Using PBE in the unnamed code, we calculate the maximum gap near the Fermi level of one candidate after another from 16 oxygen-doped crystals until one comes within 0.10 eV of 2.16 eV.

Each candidate's change in volume per atom, known from earlier work of this kind, is given in the table that follows.

```
candidate,crystal structure,defect,change in volume (%)
Al5GaN6,Cm,"O-doped, cell of 36 atoms",1.03
Y2Sc2InN5,C2/m,"O-doped, cell of 30 atoms",-0.23
Sr6AlGaN6,P-6,"O-doped, cell of 28 atoms",0.48
C,diamond,"O-doped, cell of 54 atoms",1.36
YSc4InN6,C2,"O-doped, cell of 36 atoms",-0.18
Sc3AlGa2N6,Cm,"O-doped, cell of 36 atoms",-0.69
Sr6GaN5,P6_3/mcm,"O-doped, cell of 24 atoms",0.15
Si2GeN4,Imma,"O-doped, cell of 28 atoms",1.12
ScAlGa2In2N6,Cm,"O-doped, cell of 36 atoms",0.68
TiPN3,Amm2,"O-doped, cell of 30 atoms",0.36
BaCa3Zn2N4,Amm2,"O-doped, cell of 30 atoms",0.01
MgZnSi2N4,P2_1,"O-doped, cell of 32 atoms",1.70
Pb2BrClF2,P4mm,"O-doped, cell of 24 atoms",2.13
Sc5In2N7,C2/m,"O-doped, cell of 28 atoms",-0.17
Si3Ge3N8,Cc,"O-doped, cell of 28 atoms",1.60
AlN,wurtzite,"O-doped, cell of 48 atoms",0.86
```

Since earlier results for oxygen-doped crystals show the maximum gap near the Fermi level mostly to be larger when the change in volume per atom is larger, the candidates are chosen with this in mind.

1. For the first candidate, O-doped MgZnSi2N4, the maximum gap near the Fermi level comes out at 2.88 eV.
2. The result is above the target. We therefore move to a smaller change in volume per atom and take O-doped Si2GeN4 (1.12 %), which gives 1.74 eV.
3. The last two results, taken on a straight line, point to a change in volume per atom of about 1.33 %. We therefore take O-doped C, whose change in volume per atom of 1.36 % is nearest, and obtain 1.24 eV.
4. This goes against the rule of thumb: O-doped C lies further from the target than before. Change in volume per atom is therefore not all that matters, and we carry on. As the result lies below the target, the next choice is O-doped Si3Ge3N8, with a larger change in volume per atom of 1.60 %. It gives 2.16 eV.

That matches the target, 2.16 eV, and the search ends here.